# Which biaxial strain in the (001) plane gives CaZnAg (C2/m) the wanted mean nearest-neighbour distance

This exercise finds the biaxial strain in the (001) plane giving CaZnAg (C2/m) a mean nearest-neighbour distance of 2.7531 Å, within 0.0020 Å. All runs are PBEsol calculations in GPAW. Only the settings -1.5, -0.75, 0, +0.75 and +1.5 % are available for runs.

Starting at 0 % gives 2.7790 Å.

So far the result is too high. We know that stretching a crystal usually moves its atoms apart. This points to -0.75 % as the next setting, which gives 2.7659 Å.

The last two runs define a line that meets the target near -1.48 %. Running at -1.5 %, the nearest setting, gives 2.7531 Å.

The value is close enough to the target, so the search ends after three runs.